### Target minimum optical phonon frequency within crystals that contain zirconium: candidate search

The minimum optical phonon frequency is calculated with PBEsol in the unnamed plane-wave code for one candidate at a time, until one of 14 crystals that contain zirconium gives 61 cm⁻¹ within 5 cm⁻¹. For each candidate, the bulk modulus from previous calculations is shown in the table below.

| candidate | structure | bulk modulus (GPa) |
|---|---|---|
| ZrNb2CN2 | I4/mmm | 294.1 |
| Zr3C2N | P-3m1 | 246.2 |
| Zr3Al3NiCu2 | P-62m | 137.5 |
| Zr5Al2C3 | R-3m | 143.5 |
| Zr3VC4 | Cmmm | 248.7 |
| ZrTaCN | P4/mmm | 297.0 |
| ZrAl2W3C2 | P3m1 | 198.4 |
| ZrPd7As2 | I4/mmm | 171.2 |
| ZrAl6W | P4/mmm | 128.4 |
| MgZr2As3Cl | P4/mmm | 86.0 |
| ZrTiGe | I4/mmm | 123.5 |
| ZrV3C4 | Pm-3m | 285.3 |
| ZrTiVN3 | I4mm | 279.2 |
| MgZrTiO5 | Cmc2_1 | 157.4 |

Earlier results for crystals that contain zirconium show that those with a higher bulk modulus mostly have a higher minimum optical phonon frequency. This is used to guide the choice of candidates. First, ZrNb2CN2 is calculated. Its minimum optical phonon frequency is 136 cm⁻¹. Too high. A lower bulk modulus is chosen next, that of ZrPd7As2 (171.2 GPa), which yields 74 cm⁻¹. A linear estimate from the last two results places the target near a bulk modulus of 145.4 GPa. The closest remaining candidate, Zr5Al2C3 at 143.5 GPa, yields 61 cm⁻¹. The search among the crystals ends here, since this one fulfils the condition.